## Which of the films that contain niobium has the wanted work function

Using PBE in VASP, we calculate the work function of 10 films that contain niobium one by one until we find a work function of 3.89 eV within 0.03 eV. Before starting, it helps to collect what earlier calculations tell us about the mean nearest-neighbour distance of each candidate:

| candidate | crystal structure | film | mean nearest-neighbour distance (Å) |
|---|---|---|---|
| Nb2Mo3(100) | C2/m | 6.5 Å | 2.632 |
| NbMoAs4(100) | C2/m | 12.6 Å | 2.712 |
| NbW(010) | Cmme | 9.1 Å | 2.745 |
| NbMoC2(001) | – | 9 Å, Mo at the surface | 2.135 |
| Nb2WCN2(010) | Amm2 | 17.7 Å | 2.186 |
| NbAlCo2(110) | P4/mmm | 5.9 Å | 2.515 |
| TaNb2(001) | Fmmm | 14.0 Å | 2.806 |
| NbZn3(111) | Cu3Au type | 6.8 Å | 2.719 |
| TaNbN2(010) | Pmc2_1 | 17.2 Å | 2.029 |
| NbReSi(10-10) | P-62m | 11.9 Å | 2.525 |

Previous results for films that contain niobium indicate that the work function is mostly larger when the mean nearest-neighbour distance is larger. That helps us choose among the candidates.

1. The first candidate is NbAlCo2(110), and its work function comes out as 4.29 eV.
2. That is too high, so the next candidate has a smaller mean nearest-neighbour distance: NbMoC2(001), with 2.135 Å. It gives 4.13 eV.
3. The value exceeds the target, so TaNbN2(010), with a smaller mean nearest-neighbour distance of 2.029 Å, comes next and gives 3.88 eV.

That makes it the crystal we set out to find.